### Search over biaxial strain in the (001) plane for a target band gap of Mn2SeO (P-4m2)

We search for the biaxial strain in the (001) plane that brings the band gap of Mn2SeO (P-4m2) to 0.57 eV ± 0.02 eV, using rVV10+U in VASP 6.6.1. The calculations start from structures that had already been relaxed with PBEsol. No settings other than -2, -1, 0, +1 and +2 % can be run.

At 0 %, the first calculation yields 0.41 eV. The result falls short of the target. A run at -1 % shows which way to move, giving 0.32 eV. By a linear estimate, the target lies at about +1.8 %. The next run uses +2 %, the nearest available, and gives 0.57 eV. This meets the target within the tolerance, which ends the search.

Table of all runs in chronological order:

| strain (%) | band gap (eV) |
|---|---|
| 0 | 0.41 |
| -1 | 0.32 |
| 2 | 0.57 |